Which of 11 films with (100) faces has an electron affinity of 3.12 eV, within 0.09 eV? We calculate the electron affinity with PBE in CP2K, one candidate at a time. Before these calculations, we relax the crystal structures with r2SCAN. Previous calculations supply the band gap for all candidates, which the table shows.

\begin{tabular}{lrrr}
\hline
candidate & crystal structure & film & band gap (eV) \\
\hline
GaInSb2(100) & Pmn2\_1 & 6.7 Å & 0.33 \\
ScIn2N3(100) & Cmc2\_1 & 16.0 Å & 1.22 \\
ZrO2(100) & P4\_2/nmc & 10.8 Å & 3.54 \\
ZrTiO4(100) & Pmma & 9.7 Å & 2.22 \\
HfSiO4(100) & P-42\_1m & 9.0 Å & 4.76 \\
AlGa2As3(100) & Imm2 & 6.0 Å & 0.33 \\
SnO2(100) & rutile & 4.8 Å & 1.79 \\
CsAuO(100) & Cmcm & 8.7 Å & 0.99 \\
Si5Ge(100) & Imm2 & 3.9 Å, H-capped & 2.24 \\
HfO2(100) & C2/m & 6.3 Å & 3.12 \\
AlIn2As3(100) & I-4m2 & 6.3 Å & 0.37 \\
\hline
\end{tabular}

The choice follows a trend seen in earlier results for films with (100) faces. Those with a larger band gap mostly have a smaller electron affinity.

For SnO2(100), our first candidate, the electron affinity is 6.33 eV. Since the value lies above the target, we move to a larger band gap and take ZrO2(100), at 3.54 eV. It yields 2.47 eV. A straight line through the last two results puts the target at a band gap of about 3.25 eV. Of the candidates left, HfO2(100) comes nearest (3.12 eV), and it gives 2.47 eV. The result falls short, so we pick Si5Ge(100), whose band gap is smaller at 2.24 eV. We obtain 2.84 eV. That is too low, so we turn to a crystal with a smaller band gap: ZrTiO4(100), with 2.22 eV. It gives 4.29 eV. With a target of 3.12 eV, the results and the search rule bound the band gap below by 2.22 eV and above by 2.24 eV. No untried candidate lies within these bounds, so the search stops after five runs without a result. The closest result is that of Si5Ge(100), 2.84 eV.